**Tuning the bulk modulus of RbCl (rock salt) through the share of Cl replaced by F**

Target: a bulk modulus of 19.37 GPa for RbCl (rock salt), within 0.60 GPa. The share of Cl replaced by F is varied in PBEsol runs with Quantum ESPRESSO 7.5. Calculations can be done at 0, 25, 50, 75 and 100 % and at no other settings.

First run at 25 %: 17.77 GPa.

This is below the target. With a single run the direction is unclear, so 50 % is tried next: 19.57 GPa.

That is close enough to the target of 19.37 GPa, and the search stops after two runs.

Interpolation between the runs puts exactly 19.37 GPa at about 47.2 %.